Take 12 crystals with the zinc-blende structure. We look for a lattice parameter a of 4.331 Å, with a tolerance of 0.070 Å. We calculate one crystal after another with PBEsol in VASP.

Before any run, we have the mean atomic mass of each candidate. It is listed below.

| candidate | mean atomic mass (u) |
|---|---|
| AlAs | 50.95 |
| AgO | 61.93 |
| GaIn | 92.27 |
| GaP | 50.35 |
| AlN | 20.49 |
| CuO | 39.77 |
| VH | 25.98 |
| InAs | 94.87 |
| LaMg | 81.61 |
| BAs | 42.87 |
| GaAs | 72.32 |
| WSe | 131.41 |

Earlier results give us a hint for crystals with the zinc-blende structure. Those with a higher mean atomic mass mostly have a larger lattice parameter a as well. We let this guide the choice. The first candidate is GaP. Its lattice parameter a comes out at 5.437 Å. Too high. We move to AlN, whose mean atomic mass is lower at 20.49 u. That gives 4.377 Å. This is close enough to 4.331 Å. So this crystal is the one we wanted.